Here the target is a strain normal to the plane of −0.6 % for BaSrHfTiO6 (Pmmm), within 0.1 %, and the quantity we vary is the biaxial strain in the (100) plane. Calculations are done with r2SCAN in the unnamed code. Keep in mind that calculations are available only at -2, -1, +1 and +2 %, so the answer has to be one of these settings.

The calculation at −1 % comes out at 0.6 %. So far the result is too high. Recall that a crystal that is stretched in a plane usually gets thinner across it. Following that, we try +2 % next and obtain −1.1 %. From the last two runs, a linear estimate gives roughly +1.1 %. The closest available choice is +1 %, where we find −0.5 %. That is within the tolerance, which ends the search after three runs.